This entry searches for the share of Cd replaced by Ca at which ZnCd3O4 (P-43m) has a band gap of 1.5 eV, within 0.1 eV. All runs use PBE in VASP 6.6.1. Runs are available only at 0, 33.3, 66.7 and 100 %.

At 100 %, the first run gives 2.5 eV. First run: extreme setting, value too high. Remaining settings lie on one side. Run at 66.7 % gives 1.5 eV. That is close enough to 1.5 eV. Search done after two runs.